Biaxial strain in the (001) plane and the volume per atom of SiGe (Pmma)

This part of the data set records a search for the biaxial strain in the (001) plane that brings the volume per atom of SiGe (Pmma) to 21.826 Å³, to within 0.020 Å³, using calculations with PBE in VASP. The settings available for runs are -1.5, -1, -0.5 and 0 %, and each run uses exactly one of them.

Starting at 0 %, the value obtained is 22.113 Å³.

The value so far was too high, and since stretching a crystal usually gives it more volume, the search moved to -1 %, which gave 21.830 Å³.

With this the search was complete, since the result is within the tolerance.